This section seeks the biaxial strain in the (0001) plane for which LiTaO3 (R3c) attains a band gap of 3.754 eV, allowing a deviation of 0.006 eV. The band gap is calculated with PBEsol using the unnamed plane-wave code. Runs were possible at -1.2, 0, +1.2 and +2.4 % only, and the discussion below is confined to these settings.

A first run is made at 0 %, yielding 3.796 eV. Because the value is too high and one run does not show which way to move, a second setting, +2.4 %, is tried. The result there is 3.707 eV. The straight line defined by the last two results crosses the target at roughly +1.1 %. The run at +1.2 %, the nearest setting, gives 3.754 eV. As this value is within the tolerance of the target, the search is concluded, having required three runs in total.